This record follows a search through 11 crystals that contain cadmium for a shear modulus of 28 GPa, within 1 GPa. Each candidate is calculated in turn with CHGNet 0.3.0, using the chgnet package.

Earlier calculations give the mean nearest-neighbour distance for every candidate, as shown in the following table.

| candidate | structure | mean nearest-neighbour distance (Å) |
|---|---|---|
| ZnCdCo4O8 | F-43m | 1.954 |
| ZnCdO2 | Cm | 2.071 |
| SrCdO2 | P4/mmm | 2.331 |
| ZnCd3Te4 | P-43m | 2.760 |
| MgCdCo4O6 | Cm | 2.009 |
| Ti2CdNiO6 | R3 | 1.947 |
| MgCdCu4O6 | Cm | 1.981 |
| CdCoO2 | P4/mmm | 2.271 |
| BaCd2Sb2 | P-3m1 | 3.078 |
| MgCd2O3 | P3m1 | 2.111 |
| Mg3Cd | Cu3Au type | 3.147 |

Earlier results for crystals that contain cadmium show that those with a larger mean nearest-neighbour distance mostly have a lower shear modulus. This guides the choice of the next candidate. Starting with ZnCdO2, we obtain 25 GPa. Too low. Moving to a smaller mean nearest-neighbour distance, the search takes MgCdCu4O6, at 1.981 Å, which returns 8 GPa. This did not go as the rule of thumb suggested: MgCdCu4O6 is further from the target. The mean nearest-neighbour distance is only part of the picture, so we continue. Since the value falls short of the target, Ti2CdNiO6 was taken next because of its smaller mean nearest-neighbour distance of 1.947 Å. The result is 44 GPa. The value is too high, which points to a larger mean nearest-neighbour distance. The next choice, ZnCdCo4O8 at 1.954 Å, yields 27 GPa. So this is the crystal that was looked for, and no further candidates need to be checked.